We seek the biaxial strain in the (001) plane that brings the density of TaNb2VO10 (Pm) to 4.205 g/cm³, within 0.009 g/cm³, using PET-OMAD-S calculations in UPET 0.3.1. Only the settings -1.5, -0.75, 0, +0.75 and +1.5 % are available for calculation.

First result, at 0 %, is 4.075 g/cm³.

The value is too low. Given that stretching a crystal usually lowers its density, the appropriate next setting is -0.75 %. The run with -0.75 % gives 4.153 g/cm³.

The last two runs, joined by a straight line, put the target near -1.25 %. Run at -1.5 %, the closest available: 4.204 g/cm³.

This is close enough to the target, and the search ends here after three runs.